The task is to identify which of 11 crystals that contain antimony has a volume per atom within 0.4 Å³ of 21.2 Å³, calculating the volume per atom with r2SCAN+rVV10 in the unnamed plane-wave code for one candidate at a time. The mean atomic mass of each candidate is already known and listed below.

```
candidate           mean atomic mass (u)
ScGe2SbTe5 (P3m1)                  105.6
GeSb2Te2S2 (I-4m2)                  90.8
SnSb2Te2Se2 (R3m)                  110.8
Y2Bi2SbCl (P3m1)                   125.5
Sb4Te2SeS3 (Pm)                     91.7
InB2Sb3 (Fmm2)                      83.6
ScGe2SbS5 (P3m1)                    52.5
ScGe2SbSe5 (P3m1)                   78.5
In5Sb3P2 (R3m)                     100.1
BSb (zinc blende)                   66.3
Bi3SbTe3Se3 (Pm)                   136.8
```

Earlier results show a trend for crystals that contain antimony. Those whose mean atomic mass is higher mostly have a larger volume per atom, and this guides the selection. The search begins with Sb4Te2SeS3, which gives 28.1 Å³. To bring the value down, ScGe2SbS5 is chosen for its lower mean atomic mass of 52.5 u. It yields 21.2 Å³. This crystal meets the target of 21.2 Å³, and the search stops here.